Our question concerns SiC (zinc blende): for which thickness of a hydrogen-capped film with (110) faces is its band gap equal to 1.603 eV, within a tolerance of 0.030 eV? We answer it by calculation, using GPAW 26.7.0 with LDA. The geometry of each crystal was fixed in advance by a relaxation with PBE. The available settings are limited to 4.6, 9.3, 13.9 and 18.6 Å, and the answer must be sought among these.

At 18.6 Å, the calculated value is 1.552 eV. With the first run at an end of the range and its result too low, the remaining candidates lie on one side. 13.9 Å is run next and gives 1.618 eV. The result meets the target of 1.603 eV within the tolerance, and no further runs are needed.